# Determination of the pressure yielding a specified Fermi velocity for PtSe2 (CdI2 type)

Calculations with vdW-DF-cx in SIESTA were used to find the pressure at which PtSe2 (CdI2 type) attains a Fermi velocity of 4.596 ×10⁵ m/s, within 0.030 ×10⁵ m/s. The settings available for the runs are limited to 0, 1, 2 and 3 GPa.

A first run was made at 0 GPa and gave 4.102 ×10⁵ m/s. With the first run placed at the end of the range and its value found to be too low, the settings on one side were excluded. The calculation at 2 GPa followed and gave 4.485 ×10⁵ m/s.

A linear estimate from the last two runs places the target near 2.6 GPa. The run was made at 3 GPa, the closest setting available, and gave 4.604 ×10⁵ m/s. As this falls within the tolerance, no further settings were examined.